The task is to find the pressure at which Cd4Te2SeS (Pm) has a mean nearest-neighbour distance of 2.6585 Å, to within 0.0020 Å. The answer is sought through PBE calculations in GPAW. The available runs are limited to the settings 0, 0.5, 1 and 2 GPa.

The first calculation, at 0 GPa, yields 2.6681 Å.
Given that pressure usually brings the atoms closer together, a value that is too high points towards 0.5 GPa. The run at that setting gives 2.6582 Å.
This falls within the tolerance of the target, so the search ends.
An interpolation between the runs places the exact value of 2.6585 Å at about 0.485 GPa.